The question here concerns SiGe5N8 (R-3m): for what share of Ge replaced by Hf is its density equal to 8.03 g/cm³, within 0.20 g/cm³? I address it with PBEsol, as implemented in VASP 6.6.1. The available data are limited to the settings 0, 40, 60, 80 and 100 %.

I started the search at 60 %, where the value comes out as 8.64 g/cm³.

The result exceeds the target. To learn which way to proceed, I ran a second calculation at 80 %, with the result 9.34 g/cm³.

A straight line through the last two runs reaches the target at about 43 %. The nearest available setting is 40 %, and there I obtain 7.89 g/cm³.

This lies within the tolerance of the target, so I end the search here, after three runs.